Here, PET-OMAD-S calculations in UPET 0.3.1 locate the biaxial strain in the (001) plane that gives HfTa2C3 (Immm) a mean nearest-neighbour distance of 2.2263 Å to within 0.0010 Å. Runs are possible at -1.5, -1, -0.5 and 0 % only.

A first run at −1.5 % returns 2.2103 Å. So far the result is too low, and stretching a crystal usually moves its atoms apart. The next run therefore uses −1 % and yields 2.2208 Å.

The value moved toward the target without reaching it. A run further on, at −0.5 %, gives 2.2259 Å. This meets the target of 2.2263 Å within the tolerance, so no further run follows.